The task is to find, among 13 crystals that contain tin, a crystal whose mean nearest-neighbour distance is 2.532 Å within 0.040 Å. Calculations with PBEsol in GPAW 26.7.0 treat one candidate after another.

For every candidate, the mean atomic mass is known in advance:

| candidate | structure | mean atomic mass (u) |
|---|---|---|
| MoSnPbC | Pmm2 | 108.5 |
| Si3SnC4 | P3m1 | 31.4 |
| Cd2SnTeSe2 | Immm | 104.8 |
| SiGe4Sn3 | Cm | 84.3 |
| Cu2HgSnSe2S2 | Fmm2 | 83.6 |
| SnCO4 | P2_1 | 32.5 |
| Ge5Sn | P3m1 | 80.3 |
| KYSn2O6 | I-42m | 46.1 |
| CdSn2Se2S | P3m1 | 90.0 |
| Cu3Ag3Sn2 | Pmm2 | 94.0 |
| FeCoSn2 | P6/mmm | 88.0 |
| LiInAuSn | F-43m | 109.4 |
| Sn3Se2S | Immm | 91.0 |

The choice of candidate follows a pattern seen earlier for crystals that contain tin. Where the mean atomic mass is higher, the mean nearest-neighbour distance is mostly larger as well.

The calculation for Cu3Ag3Sn2, the first candidate, gives 2.740 Å.

The result is above the target. We turn to Ge5Sn, whose mean atomic mass is lower at 80.3 u, and obtain 2.489 Å.

The last two results, joined by a straight line, reach the target at a mean atomic mass of about 82.6 u. Next comes Cu2HgSnSe2S2, the closest left at 83.6 u, which gives 2.373 Å.

For Cu2HgSnSe2S2 the value went the wrong way, although the rule of thumb suggested otherwise. The mean atomic mass alone does not decide the outcome. Since the value falls short of the target, Sn3Se2S follows, with a higher mean atomic mass of 91.0 u. It yields 2.908 Å.

A straight line through the last two results puts the target at a mean atomic mass of about 85.8 u. Of the remaining candidates, SiGe4Sn3 comes nearest, with 84.3 u, and it gives 2.526 Å.

Its value matches the target of 2.532 Å within the tolerance, so this is the crystal the search looked for.